Which of 9 crystals of three elements has a maximum zone-centre phonon frequency without LO shift of 338.38 cm⁻¹, within 10.00 cm⁻¹? The maximum zone-centre phonon frequency without LO shift is calculated with SevenNet-l3i5 in SevenNet for one candidate at a time. Candidates and their known mean atomic mass:

```
candidate           mean atomic mass (u)
Ga4Bi3As (Amm2)                   122.59
TaMo2N3 (P-3m1)                    69.15
MgNi4Si (P-6m2)                    47.86
Ga3AsP2 (P3m1)                     57.67
Ni2IrSi6 (I4/mmm)                  53.12
InBN2 (R3m)                        38.41
ZnCd4O5 (R-3m)                     59.50
ZrSiSe4 (Cmmm)                     72.53
Na3AsTe4 (P-42_1c)                 81.79
```

The choice relies on earlier results for crystals of three elements: where the mean atomic mass is higher, the maximum zone-centre phonon frequency without LO shift is mostly lower.

ZnCd4O5 is calculated first: 433.22 cm⁻¹. A candidate with a higher mean atomic mass should bring the value down. The next one is TaMo2N3, whose mean atomic mass is 69.15 u, and it gives 541.10 cm⁻¹. Against the rule of thumb, TaMo2N3 lies further from the target. So mean atomic mass does not decide alone. The search goes on. A candidate with a higher mean atomic mass should bring the value down. The next one is Na3AsTe4, whose mean atomic mass is 81.79 u, and it gives 219.26 cm⁻¹. From a straight line through the last two points, the target corresponds to a mean atomic mass of about 77.11 u. ZrSiSe4, at 72.53 u, comes nearest among those left and yields 347.11 cm⁻¹. This is the crystal that was sought. The search ends.